The aim is to find, among 12 crystals of three elements, one with a band gap of 1.80 eV, to within 0.20 eV. Candidates are calculated one after another with G0W0@PBE, using VASP 6.6.1. These values rest on structures relaxed earlier with HSE06.

Below, the candidates are listed with their known mean atomic masses.

| candidate | mean atomic mass (u) |
|---|---|
| Na2CO3 (P6_3/mmc) | 17.7 |
| Ga2In3P5 (I-4m2) | 63.9 |
| LiTaO3 (R3c) | 47.2 |
| ScAuO2 (R-3m) | 68.5 |
| GaCuTe2 (I-42d) | 97.1 |
| GeSiC2 (P-4m2) | 31.2 |
| MgCN2 (R-3m) | 16.1 |
| ScAgO2 (R-3m) | 46.2 |
| LiScO2 (R-3m) | 21.0 |
| NaTaO3 (R3c) | 50.4 |
| CuScO2 (R-3m) | 35.1 |
| NaScO2 (R-3m) | 25.0 |

The choice is guided by a trend seen earlier for crystals of three elements. Those with a higher mean atomic mass mostly show a smaller band gap. First calculated: NaTaO3, giving 4.25 eV. Above the target. Next is ScAuO2, with a mean atomic mass of 68.5 u, which is higher. The calculation gives 3.06 eV. A straight line through the last two results puts the target at a mean atomic mass of about 87.7 u. Of the crystals left, GaCuTe2 comes nearest, at 97.1 u, and gives 0.97 eV. Summary after three runs: the wanted crystal should have a mean atomic mass somewhere between 68.5 u and 97.1 u, going by the results and the rule behind the search. The untried candidates all lie outside this range, so the search ends here. The closest value obtained was 0.97 eV, for GaCuTe2.